This section searches 8 crystals that contain indium for a transverse speed of sound of 2.487 km/s within 0.050 km/s, calculating one candidate at a time with PBEsol in the unnamed plane-wave code.

Known values of the mean atomic mass for the candidates are as follows.

| candidate | structure | mean atomic mass (u) |
|---|---|---|
| Sc3InO6 | R3 | 34.6 |
| In6SbAsP4 | C222 | 84.1 |
| Ga2InN3 | I-4m2 | 49.4 |
| Al2GaIn2Sb5 | R3m | 96.2 |
| GaInP2 | P3m1 | 61.6 |
| In2Ru | Fddd | 110.2 |
| Sc3Al3In5BN12 | P31m | 40.4 |
| Ca4In4Sb3As | R3m | 88.3 |

The selection relies on a trend found earlier for crystals that contain indium: a higher mean atomic mass mostly accompanies a lower transverse speed of sound.

The first calculation, for Ca4In4Sb3As, yields a transverse speed of sound of 2.211 km/s. Too low a result calls for a lower mean atomic mass. The candidate GaInP2, at 61.6 u, gives 2.950 km/s. By a linear estimate, the target corresponds to a mean atomic mass of about 78.3 u. The candidate nearest to this, In6SbAsP4 at 84.1 u, yields 2.330 km/s. The three runs made did not yield the wanted crystal. Its mean atomic mass is expected to lie between 61.6 u and 84.1 u, an estimate based on the results so far and on the rule that directed the search. Every untried candidate lies outside this interval. The closest value obtained was 2.330 km/s, for In6SbAsP4.